Finding the share of N replaced by As that sets the lattice parameter b of Ga2InN3 (Cmc2_1)

This search finds the share of N replaced by As for which the lattice parameter b of Ga2InN3 (Cmc2_1) equals 21.3058 Å within 0.2000 Å. Calculations: PBE, VASP. We can only run the calculations at 0, 16.7, 50, 83.3 and 100 %.

The first run, at 100 %, gives 21.7042 Å. After a first run at the end of the range that came out too high, only one direction is left. 50 % gives 19.6427 Å. A linear estimate from the last two runs points to about 90 %. We run the nearest setting, 83.3 %, and get 21.1873 Å. That is close enough to 21.3058 Å. The search stops after three runs.

The table below lists all runs in the order they were made.

```json
[
  {"share replaced (%)": 100, "b (Å)": 21.7042},
  {"share replaced (%)": 50, "b (Å)": 19.6427},
  {"share replaced (%)": 83.3, "b (Å)": 21.1873}
]
```